This memo records a search among 10 films with (110) faces for a surface energy of 0.76 J/m² within 0.08 J/m², calculating one candidate at a time with rev-vdW-DF2 in CP2K. Mean nearest-neighbour distance for each candidate, from earlier calculations:

```
candidate,crystal structure,film,mean nearest-neighbour distance (Å)
W(110),bcc,11.2 Å,2.695
Ti2AlCu(110),Pmmm,4.6 Å,2.575
Hf2CN(110),P4/mmm,9.1 Å,2.206
CaCl2(110),fluorite,9.4 Å,2.777
HfTiN2(110),P4/mmm,8.8 Å,2.110
TiNbGa2(110),Pmmm,9.1 Å,2.739
MgO(110),rock salt,4.5 Å,2.092
CaHg(110),CsCl type,13.1 Å,3.237
HfPdBi(110),I4mm,9.6 Å,2.808
InP(110),rock salt,7.8 Å,2.666
```

Guide for films with (110) faces: a larger mean nearest-neighbour distance mostly means a lower surface energy, according to earlier results. Starting with Ti2AlCu(110), the calculated surface energy is 1.88 J/m². To bring the value down, a crystal with a larger mean nearest-neighbour distance is taken: HfPdBi(110), at 2.808 Å. Its result is 1.17 J/m². Since the value exceeds the target, CaHg(110) is chosen next for its larger mean nearest-neighbour distance of 3.237 Å. Result: 0.70 J/m². This crystal is the one sought. The search is complete.